For HfTiSi4 (Amm2), the volume per atom is to reach 15.49 Å³, within 0.01 Å³. The strain along [100] under uniaxial stress needed for this is found with PBE calculations in VASP. The available runs are limited to -0.75, 0, +0.75 and +1.5 %.

At −0.75 %, the first run gives 15.34 Å³.
The next run uses +0.75 % and gives 15.43 Å³. This choice follows from the last result, which was too low, and from the fact that stretching a crystal usually gives it more volume.
By a linear estimate from the last two runs, the target lies at about +1.75 %. The next run is at +1.5 %, the closest setting. It gives 15.48 Å³.
This is within the tolerance. The search ends here.